The aim is to find, among 8 crystals of space group P-3m1, a crystal whose elastic constant C13 is 82.2 GPa to within 3.0 GPa. Candidates were calculated one after another using PBE in VASP.

The table below gives, for each candidate, the volume per atom obtained in earlier calculations.

| candidate | volume per atom (Å³) |
|---|---|
| Mg3SO2 | 12.1 |
| AlIn2N3 | 11.5 |
| K2PtC2 | 24.6 |
| Mg2PbSe3 | 23.8 |
| Li2PtC2 | 13.6 |
| TaMoN2 | 10.5 |
| Na2PtC2 | 18.8 |
| Rb2PtC2 | 27.2 |

The selection is guided by earlier results for crystals of space group P-3m1: in these, a larger volume per atom mostly goes with a lower elastic constant C13. The search begins with Rb2PtC2, which gives 7.2 GPa. As the result falls short of the target, the search moves to a smaller volume per atom. The next candidate, Na2PtC2 (18.8 Å³), yields 13.8 GPa. To raise the result, a candidate with a smaller volume per atom is needed. AlIn2N3, at 11.5 Å³, gives 83.5 GPa. This crystal meets the target within the tolerance and is the one sought.